Question: what biaxial strain in its plane gives GeSnSe4 (single layer) an electron affinity of 5.445 eV, within 0.010 eV? Runs at several settings with PBE in VASP 6.6.1 answer it. The calculations are limited to -2.4, -1.2, 0, +1.2 and +2.4 %, and no other settings are possible.

A first calculation at 0 % gives 5.543 eV. Too high. One run alone does not tell which way to move, so a second run follows at -2.4 %, giving 5.414 eV.

Between -2.4 % and 0 % the value passes the target, so the next setting is -1.2 %. The result is 5.480 eV. Since -2.4 % and -1.2 % are adjacent settings and the target 5.445 eV lies between their results, the search cannot go further. Neither result is within the tolerance. The closer is -2.4 %, giving 5.414 eV. A linear estimate between the two places the target at roughly -1.8 %.